The search covered 11 films with (001) faces, and the aim was an electron affinity of 3.15 eV, within 0.20 eV. The electron affinity was obtained for each candidate in turn with revPBE in GPAW. Before these calculations, the structures had been relaxed with a different method, PBE.

The band gap of each candidate was known from earlier calculations and is listed in the following table.

| candidate | crystal structure | film | band gap (eV) |
|---|---|---|---|
| GeSnO4(001) | P2_1/c | 10.3 Å | 1.0 |
| BaSrS2(001) | – | 12 Å, Ba at the surface | 2.3 |
| SrS(001) | – | 12 Å, Sr at the surface | 2.7 |
| CoSbS(001) | P2_13 | 11.7 Å | 0.2 |
| HfTiO4(001) | P2/c | 10.2 Å | 2.1 |
| SnSe2(001) | Fd-3m | 11.1 Å | 0.3 |
| BaF2(001) | Pnma | 16.0 Å | 5.7 |
| GeO2(001) | P4_12_12 | 5.5 Å | 2.4 |
| MgSiO3(001) | C2/c | 9.9 Å | 3.0 |
| SrMgS2(001) | – | 12 Å, Mg at the surface | 1.9 |
| SrPbS2(001) | – | 12 Å, Pb at the surface | 1.5 |

Among films with (001) faces, a larger band gap had mostly gone with a smaller electron affinity in earlier results. The choice of candidates followed this trend.

A first calculation, for GeSnO4(001), gave an electron affinity of 5.90 eV. Since the result was too high, the search moved to MgSiO3(001), a crystal with a larger band gap of 3.0 eV. Its value was 3.00 eV. This crystal matched the target, and the search was complete after two runs.